The aim is to find, among 11 crystals that contain magnesium, one with a Young's modulus of 66.7 GPa within 6.0 GPa. Candidates are calculated one by one using PBE in VASP 6.6.1.

The candidates and their formation energy, as found in earlier calculations, are as follows.

```
candidate  structure  formation energy (eV/atom)
Mg3Te2Se        P3m1                     -0.9812
MgHfO3           R-3                     -3.1974
MgZnIn4S8      F-43m                     -0.7078
MgBe3O4        I-42m                     -2.6375
Mg3HgO4         Cmmm                     -1.9600
MgCdAg2      Heusler                     -0.1700
Mg4SnPbO8      F-43m                     -2.0999
Mg4Se3S        Pm-3m                     -1.2723
Sr2MgReO6      Fm-3m                     -2.4573
Mg3ZnSe4       Pm-3m                     -1.0223
Mg3HgS4         P3m1                     -1.0905
```

For crystals that contain magnesium, earlier calculations indicate that a lower Young's modulus mostly accompanies a higher formation energy. The candidates are ranked accordingly.

The calculation for Mg4SnPbO8, the first candidate, yields a Young's modulus of 154.5 GPa.

Too high. The next choice is Mg3ZnSe4, whose formation energy of -1.0223 eV/atom is higher, and it yields 98.3 GPa.

A linear estimate from the last two results suggests a formation energy of roughly -0.4164 eV/atom. The nearest remaining candidate is MgCdAg2, at -0.1700 eV/atom, which yields 56.9 GPa.

The last two results, joined by a straight line, indicate a formation energy of around -0.3718 eV/atom. The closest candidate still available is MgZnIn4S8 (-0.7078 eV/atom). Its result is 68.2 GPa.

This crystal meets the target of 66.7 GPa, which concludes the search after four runs.